The question here is at which strain along [001] under uniaxial stress the density of HfAl3 (I4/mmm) reaches 6.45 g/cm³, within 0.01 g/cm³, and we answer it with PBEsol calculations in VASP. Because runs can only be done at -2, -1, 0, +1 and +2 %, the question has to be settled at one of these settings.

The first run, at +1 %, gives 6.38 g/cm³.

Our current value is too low. Physics points the way here: stretching a crystal usually lowers its density. Following that, we moved to -1 % and obtained 6.46 g/cm³. With that, the result sits within the tolerance of the target, and the search closes after two runs.